The objective is a density of 5.51 g/cm³ for Y3Sc3InN7 (R3m), to within 0.01 g/cm³, by adjusting the biaxial strain in the (0001) plane. Each run is a PET-OMat-S calculation in UPET 0.3.1. Only the following settings can be evaluated: -1.5, -0.75, 0, +0.75 and +1.5 %.

The starting point is −1.5 %. The result there is 5.70 g/cm³. The value so far is too high. Since stretching a crystal usually lowers its density, the next run uses 0 %, which gives 5.57 g/cm³.

Drawing a straight line through the two most recent results gives an estimate of about +0.69 %. At +0.75 %, the nearest setting available, the value is 5.51 g/cm³. This is within the tolerance of the target, and the search ends.